How to screen crystals that contain cadmium for a target band gap

Using LDA in GPAW, we will calculate the band gap of 11 crystals that contain cadmium one by one until we find one at 1.88 eV, allowing a deviation of 0.08 eV. As a preparation step, all crystal structures were relaxed with PBE.

We already know the mean atomic mass of all candidates. It is listed below.

```
candidate	structure	mean atomic mass (u)
Cd2HgSeS2	Imm2	94.8
Cs2CdF4	I4/mmm	64.9
MgCd5Se3S3	P3m1	76.6
Mn3Zn2CdTe6	P312	97.8
CdPbTe2	Pmn2_1	143.7
Cd2TeSe	P3m1	107.8
Cd2SnO4	Pbam	58.2
CdSe	zinc blende	95.7
CdSn3O4	Cm	66.6
MgCdGe2O4	Pm	43.2
ZnIn4CdO8	F-43m	54.6
```

For crystals that contain cadmium, earlier results show a common pattern: when the mean atomic mass is higher, the band gap is mostly smaller. Let's use that to pick candidates. First on the list is Mn3Zn2CdTe6, which gives a band gap of 0.00 eV. Because the result is too low, we choose MgCdGe2O4, whose mean atomic mass of 43.2 u is lower. Its result is 1.88 eV. That value is close enough to the target of 1.88 eV, and this crystal is the one the search was after. It took two runs.